Search over 13 crystals that contain antimony for a density of 5.10 g/cm³, to within 0.07 g/cm³. Calculations: PBE in VASP 6.6.1, one crystal at a time. The mean atomic mass of each candidate is already known:

| candidate | structure | mean atomic mass (u) |
|---|---|---|
| CsTaSb2 | P6_3/mmc | 139.3 |
| Ge2Sb2Se | P4/mmm | 93.6 |
| Al3InSb4 | P3m1 | 85.4 |
| Sc5SbSe2 | Cmcm | 63.1 |
| InSb | rock salt | 118.3 |
| Ge2Sb2S | Cmmm | 84.2 |
| SiSbSe | P6/mmm | 76.3 |
| GaIn3Sb2N2 | P-4m2 | 85.7 |
| Sb3S2 | Pm-3m | 85.9 |
| Sb4P | I4/mmm | 103.6 |
| GaSb2 | Amm2 | 104.4 |
| Ge2Sb2O | P3m1 | 81.0 |
| Ge2Sb3O | I4/mmm | 87.8 |

Earlier results for crystals that contain antimony show that those with a higher mean atomic mass mostly have a higher density. Used this to choose the next candidate. The first crystal calculated is SiSbSe, giving 5.48 g/cm³. Too high, so next a crystal with a lower mean atomic mass: Sc5SbSe2 (mean atomic mass 63.1 u), which gives 5.08 g/cm³. This crystal meets the target of 5.10 g/cm³. Search ended after two runs.